At which strain along [1-100] under uniaxial stress does the band gap of LaAgSO (P3m1) reach 0.246 eV, within 0.005 eV? Calculations with PBE in SIESTA 5.4.2 answer this. Runs can only be done at 0, +1.2, +2.4 and +3.6 %. Nothing in between is available.

At +1.2 %, the first calculation yields 0.304 eV.

With the value too high and no trend from one run, the next calculation at 0 % gives 0.349 eV.

A straight line through the two latest runs crosses the target at about +2.7 %. The run at +2.4 %, nearest to this, gives 0.268 eV.

Joining the last two results by a straight line gives about +3.1 % for the target. At +3.6 %, the nearest setting, the result is 0.244 eV.

This meets the tolerance, which ends the search after four runs.